### Which of the films with (010) faces has the desired net spin moment per atom

The aim of this search is to find which of 11 films with (010) faces has a net spin moment per atom of 1.0 μB, within 0.1 μB. The net spin moment per atom is calculated with r2SCAN in the unnamed code for one candidate at a time. All structures entering these calculations had previously been relaxed with PBEsol. Earlier calculations give the density of states near the Fermi level for each candidate, as shown in the following table.

| candidate | crystal structure | film | DOS within 0.2 eV of the Fermi level (states/eV per atom) |
|---|---|---|---|
| Hf2V2SeO7(010) | – | 13 Å, Se at the surface | 0.264 |
| Mn2CoNiP2(010) | P2_1/m | 6.8 Å | 0.480 |
| Ti3CrN4(010) | C2/m | 7.4 Å | 0.331 |
| ScMnNi2P2(010) | Pmc2_1 | 13.7 Å | 0.540 |
| Nb2VWO8(010) | Cmm2 | 3.4 Å | 0.194 |
| Fe5CoNi2(010) | Cmm2 | 9.6 Å | 0.696 |
| Ti3CrCN3(010) | Cm | 7.5 Å | 0.365 |
| Mn2CrMoAs4(010) | – | 12 Å, Mo at the surface | 0.597 |
| VWMo3C5(010) | – | 14 Å, V at the surface | 0.226 |
| MnFe2Ni3B3(010) | – | 8 Å, Mn at the surface | 0.406 |
| Co2Pd4Si3(010) | Amm2 | 20.6 Å | 0.447 |

Among films with (010) faces, earlier results show that those with a higher density of states near the Fermi level mostly also have a larger net spin moment per atom. This trend guided the choice of candidates. The first calculation is made for Fe5CoNi2(010) and gives 2.1 μB. With the result too high, MnFe2Ni3B3(010) is chosen next for its lower density of states near the Fermi level of 0.406 states/eV per atom. It gives 1.0 μB. With this result the search is complete: this crystal is the one that was looked for, and it took two runs to find it.